In5AsP4 (I-4): pressure required for a given lattice parameter c

Problem: at which pressure does the lattice parameter c of In5AsP4 (I-4) reach 5.930 Å, within 0.008 Å? Calculations with PBE in GPAW 26.7.0 answer this. Admissible settings: 0, 2, 4 and 6 GPa. No intermediate values can be computed.

First run: 0 GPa, result 5.991 Å. The last result is too high, and pressure usually shortens the lattice parameters. Accordingly, 2 GPa is tried next. It yields 5.928 Å.

This meets the target: at 2 GPa, the value is 5.928 Å. The search took two runs. The interpolated setting for exactly 5.930 Å is about 1.94 GPa.